# Searching among crystals of four elements for a given mean nearest-neighbour distance

Here we search 11 crystals of four elements for a mean nearest-neighbour distance of 2.5684 Å, allowing 0.0200 Å either way. Every calculation is a PW91 run in SIESTA, made for one candidate before moving on.

The table lists the candidates together with their mean atomic masses, which are already known.

| candidate | mean atomic mass (u) |
|---|---|
| Co3Pd2PtO6 (C2/m) | 57 |
| Y2Al3In3N8 (R-3m) | 45 |
| TiCd2SiO6 (Fm-3m) | 40 |
| ZrTiSiGe (Pm) | 60 |
| Ga4NiCu4Pt (P4mm) | 79 |
| BaAl2SnO6 (P4/mmm) | 41 |
| Y2Al5InN8 (R-3m) | 34 |
| KScSn2O6 (Pmm2) | 42 |
| Sr2TiSnO6 (Pmm2) | 44 |
| Mg2Ga3InO8 (R-3m) | 36 |
| Zr3HfTi2N4 (Cm) | 60 |

Among crystals of four elements, a higher mean atomic mass has mostly gone with a larger mean nearest-neighbour distance in earlier results, and this guides which candidate to try.

1. The search opens with KScSn2O6, which gives 2.1085 Å.
2. The result is below the target. The next candidate should have a higher mean atomic mass, and Ga4NiCu4Pt, at 79 u, gives 2.5631 Å.

So this is the crystal we were seeking, and no further candidates need be examined.